### The mean nearest-neighbour distance of BaTiS4 (C2/c) as a function of thickness of a film with (001) faces: locating a target value

Our question concerns BaTiS4 (C2/c): which thickness of a film with (001) faces yields a mean nearest-neighbour distance of 2.3090 Å within 0.0003 Å? We proceed by running PBEsol calculations in the unnamed plane-wave code. Since calculations could be done at 5.6, 8.3, 11.1 and 13.9 Å only, the question must be answered among these values.

A first calculation at 8.3 Å yields 2.3082 Å. We are below the target, but one result is not enough to fix the direction. A run at 11.1 Å gives 2.3090 Å. This lies within the tolerance, so 2.3090 Å counts as reached after two runs in total.